The question here is which of 12 crystals with the half-Heusler structure has a shear modulus of 27.9 GPa, within 1.0 GPa, where the shear modulus is calculated with SevenNet-0 in SevenNet 0.13.0 one candidate at a time.

The table below collects the volume per atom for every candidate, taken from earlier calculations.

```
candidate	volume per atom (Å³)
LuNiSb	20.53
CaMgGe	26.16
ErHgSn	27.16
KInIr	26.47
HfCoSi	16.05
CoSiGe	13.84
LuHgSn	26.73
VFeSb	16.45
AlInPd	20.00
YRuBi	24.32
PdPtSi	15.75
MnNiAs	14.47
```

For crystals with the half-Heusler structure, earlier results suggest that the volume per atom and the shear modulus mostly move in opposite directions, so those with a larger volume per atom tend to have a lower shear modulus. This guides the choice. Starting with ErHgSn, the shear modulus is 4.7 GPa. Below target. A candidate with a smaller volume per atom is taken: AlInPd, volume per atom = 20.00 Å³, giving 12.9 GPa. Below target. The next choice is MnNiAs, with a smaller volume per atom of 14.47 Å³. Its result is 27.9 GPa. That matches the target of 27.9 GPa closely enough, and this crystal is the one the search was after.